# Finding the biaxial strain in the (0001) plane that gives Sc3In2N5 (R-3m) a chosen in-plane stress

This protocol describes a search for the biaxial strain in the (0001) plane at which the in-plane stress of Sc3In2N5 (R-3m) equals −3.2 GPa within 0.7 GPa. All runs use MACE-MPA-0+D3(BJ) in MACE 0.3.16. No settings other than -1.5, -0.75, +0.75 and +1.5 % can be used for a run.

We start at −1.5 % and obtain −7.4 GPa. Known from physics: more stretching needs more tensile stress. With the current value too low, the search moves to −0.75 % and obtains −3.6 GPa. The result is within the tolerance, which completes the search. In total we made two runs.